# A screen of crystals that contain niobium for a chosen formation energy

Among 12 crystals that contain niobium, we searched for one with a formation energy of -1.1312 eV/atom, within 0.0500 eV/atom, calculating the formation energy with PBEsol in the unnamed code for one candidate at a time.

The following table lists the candidates together with their mean nearest-neighbour distance, taken from earlier calculations.

```
candidate    structure  mean nearest-neighbour distance (Å)
TaNb3S8           Cmmm                               2.4069
NbAlWC          P6_3mc                               2.2890
Nb8In           I4/mmm                               2.8110
LiNb2AgTe6        C2/m                               2.7797
ZrNb2CN2        I4/mmm                               2.1992
NbPt3       Cu3Au type                               2.7939
NbAl6Mo           Cmmm                               2.6658
ZrTiNb2N4         P4mm                               2.1547
NbMnB             Fmmm                               2.2879
BaSc2NbO6          R32                               2.0162
NbAlMo            P3m1                               2.7117
ZrNb3Al2C2        P3m1                               2.3576
```

The selection relied on a trend observed earlier for crystals that contain niobium: where the mean nearest-neighbour distance was larger, the formation energy was mostly higher as well. We began with TaNb3S8, which gave -0.9671 eV/atom. The result exceeded the target, so a candidate with a smaller mean nearest-neighbour distance was calculated next. For ZrNb3Al2C2, with 2.3576 Å, the result was -0.6198 eV/atom. The result for ZrNb3Al2C2 moved away from the target, contrary to the rule of thumb, so the mean nearest-neighbour distance did not determine the outcome alone. The search continued. Since the value exceeded the target, the next candidate was chosen with a smaller mean nearest-neighbour distance. The calculation for ZrNb2CN2 (2.1992 Å) yielded -1.1361 eV/atom. This crystal was therefore identified as the one sought, and the search ended after three runs.